The aim is to find, among 12 chromium-doped crystals, a crystal whose change in volume per atom is −0.46 % within 0.06 %. We calculate one candidate after another, using PBE+D3(BJ) in VASP. From earlier calculations, the distance to the site's neighbours of each candidate is already known, and the table below lists these values.

| candidate | crystal structure | defect | mean distance to neighbours (Å) |
|---|---|---|---|
| TaWS4 | P-6m2 | Cr-doped, +1% biaxial strain in the (0001) plane, cell of 24 atoms | 2.37 |
| TaWSe2S2 | P3m1 | Cr-doped, cell of 24 atoms | 2.43 |
| VMoSe4 | P-6m2 | Cr-doped, cell of 24 atoms | 2.45 |
| TaReW2Se8 | Pmm2 | Cr-doped, cell of 24 atoms | 2.48 |
| NbMoS4 | P-6m2 | Cr-doped, cell of 24 atoms | 2.34 |
| TaMoS4 | P-3m1 | Cr-doped, cell of 36 atoms | 2.35 |
| VMoS4 | P-6m2 | Cr-doped, cell of 24 atoms | 2.31 |
| VWTe2S2 | P-6m2 | Cr-doped, cell of 24 atoms | 2.63 |
| VWS4 | P-6m2 | Cr-doped, cell of 24 atoms | 2.32 |
| W2SeS3 | Pmm2 | Cr-doped, cell of 24 atoms | 2.34 |
| NbWS4 | P-6m2 | Cr-doped, cell of 24 atoms | 2.34 |
| VMoSe2S2 | P3m1 | Cr-doped, cell of 24 atoms | 2.38 |

Previous results for chromium-doped crystals point to a simple trend, in which those with a larger distance to the site's neighbours mostly also have a larger change in volume per atom. The choice of candidates follows this trend.

The first candidate is Cr-doped NbMoS4, and its change in volume per atom comes out as −1.96 %.

Too low, so we move to a larger distance to the site's neighbours and try Cr-doped VWTe2S2 (2.63 Å). Its result is −0.03 %.

The value is too high. Cr-doped VMoSe4 has a smaller distance to the site's neighbours, namely 2.45 Å, so it comes next, giving −0.95 %.

Since this falls short, the next candidate should have a larger distance to the site's neighbours. We take Cr-doped TaReW2Se8, with 2.48 Å, and get −0.44 %.

So this is the crystal in question, and no further candidates need to be checked.